Calculations with PBEsol in GPAW 26.7.0 search 10 crystals of space group P2/m that contain platinum for a density of states near the Fermi level of 0.51 states/eV per atom, within 0.03 states/eV per atom, one candidate at a time.

The table below collects the volume per atom of every candidate, taken from earlier calculations.

<table>
<tr><th>candidate</th><th>volume per atom (Å³)</th></tr>
<tr><td>Li3PtSn4</td><td>21.32</td></tr>
<tr><td>FeNiPtIr</td><td>13.02</td></tr>
<tr><td>FeNiPt2</td><td>13.34</td></tr>
<tr><td>FeCo2Pt</td><td>12.11</td></tr>
<tr><td>MnFeNiPt</td><td>12.20</td></tr>
<tr><td>VPtTe4</td><td>24.75</td></tr>
<tr><td>AgAuPt2</td><td>15.85</td></tr>
<tr><td>CoCuPt2</td><td>13.33</td></tr>
<tr><td>Au3PtSn4</td><td>21.82</td></tr>
<tr><td>Al2CuPt</td><td>14.00</td></tr>
</table>

Earlier results indicate that, within crystals of space group P2/m that contain platinum, the density of states near the Fermi level is mostly lower where the volume per atom is larger. This trend guides the selection.

A calculation for CoCuPt2, the first candidate, yields 1.19 states/eV per atom.

Too high, so we pick a crystal with a larger volume per atom. The choice is Au3PtSn4, at 21.82 Å³, which gives 0.34 states/eV per atom.

A linear estimate calls for a volume per atom of about 20.12 Å³. The nearest candidate still untried is Li3PtSn4, at 21.32 Å³, and its result is 0.40 states/eV per atom.

The value lies below the target, and AgAuPt2, with a smaller volume per atom of 15.85 Å³, comes next. The calculation yields 0.49 states/eV per atom.

This crystal fits the target of 0.51 states/eV per atom, and the search concludes after four runs in total.